Which of 15 crystals that contain cadmium has a maximum zone-centre phonon frequency without LO shift of 505 cm⁻¹, within 20 cm⁻¹? The maximum zone-centre phonon frequency without LO shift is calculated with PBEsol in Quantum ESPRESSO 7.5, one candidate at a time. The table below gives the bulk modulus of every candidate, taken from earlier calculations.

```
candidate          structure  bulk modulus (GPa)
NaCdCl3     cubic perovskite                  36
MgCdO2                  Pmmn                 149
CdAl2O4               spinel                 187
Ga2CdS4               spinel                  83
CdPt                 WC type                 168
BaCd2P2                P-3m1                  59
MgCd2AsP                P3m1                  63
HgCdSe2                P-4m2                  52
CdTiO3                   R-3                 167
BeCdSeS                 Pmm2                  70
Cd3HgSeS3               P3m1                  58
BeCdTeSe                Pmm2                  56
CdS                 wurtzite                  61
Mg2ZnCdTe4                Pm                  41
MgZnCd2O4               P3m1                 108
```

Among crystals that contain cadmium, earlier results show a common trend: the higher the bulk modulus, the higher the maximum zone-centre phonon frequency without LO shift, in most cases. This trend directs the search.

First, BeCdTeSe is calculated, with a maximum zone-centre phonon frequency without LO shift of 466 cm⁻¹. Since the value falls short of the target, we turn to a crystal with a higher bulk modulus, BeCdSeS (70 GPa). Its result is 512 cm⁻¹. With a result this close to 505 cm⁻¹, this crystal is the one looked for, and the search is complete.